## The biaxial strain in the (001) plane required for a target density of LaRhGe3 (I4mm)

At which biaxial strain in the (001) plane does the density of LaRhGe3 (I4mm) reach 7.49 g/cm³, within 0.01 g/cm³? PBE calculations in CP2K 2026.2 answer this. Calculations are available only at the following settings: -1, 0, +1 and +2 %.

At 0 %, the first run yields 7.41 g/cm³. Because stretching a crystal usually lowers its density and the value so far is too low, −1 % is the setting to try next. It gives 7.49 g/cm³. This is within the tolerance, which ends the search after two runs.